At what thickness of a film with (001) faces does the mean nearest-neighbour distance of TiN (rock salt) come to 2.032 Å, within 0.001 Å? To answer this, we carried out PBEsol calculations with Quantum ESPRESSO. Only the settings 4.2, 8.4, 12.6 and 16.8 Å are accessible in these calculations.

We started at 16.8 Å, which gives 2.072 Å.

Because the first run was made at an extreme setting and its value came out too high, the search can move in one direction only. With 8.4 Å, the result is 2.034 Å.

The last step went in the right direction but not far enough, so the next run goes further, to 4.2 Å. It gives 2.031 Å.

With 2.031 Å at 4.2 Å, the target is met, after three runs.